The aim is to identify which of 14 crystals of space group P4/mmm has a density of 15.2 g/cm³, within 0.5 g/cm³. The density is calculated for one candidate at a time, using PBE+D3(BJ) in VASP.

The table below gives the known mean atomic mass of every candidate.

```json
[
  {"candidate": "TaRu", "mean atomic mass (u)": 141.0},
  {"candidate": "C", "mean atomic mass (u)": 12.0},
  {"candidate": "Ta4O", "mean atomic mass (u)": 148.0},
  {"candidate": "NaI4", "mean atomic mass (u)": 106.1},
  {"candidate": "NaTe4", "mean atomic mass (u)": 106.7},
  {"candidate": "H2SeBr", "mean atomic mass (u)": 40.2},
  {"candidate": "RbSi2", "mean atomic mass (u)": 47.2},
  {"candidate": "PN", "mean atomic mass (u)": 22.5},
  {"candidate": "CaSi2Se4", "mean atomic mass (u)": 58.9},
  {"candidate": "Sr2Si4Bi", "mean atomic mass (u)": 70.9},
  {"candidate": "AlSe4", "mean atomic mass (u)": 68.6},
  {"candidate": "MgGe4", "mean atomic mass (u)": 63.0},
  {"candidate": "KYSi4", "mean atomic mass (u)": 40.1},
  {"candidate": "NaBi", "mean atomic mass (u)": 116.0}
]
```

The selection of candidates is guided by earlier results for crystals of space group P4/mmm, in which a higher mean atomic mass mostly goes with a higher density. The first candidate is H2SeBr, whose density comes out as 4.8 g/cm³. The value lies below the target. The search therefore moves to TaRu, whose mean atomic mass of 141.0 u is higher, and obtains 15.0 g/cm³. This crystal is therefore the one sought, and the search ends after two runs.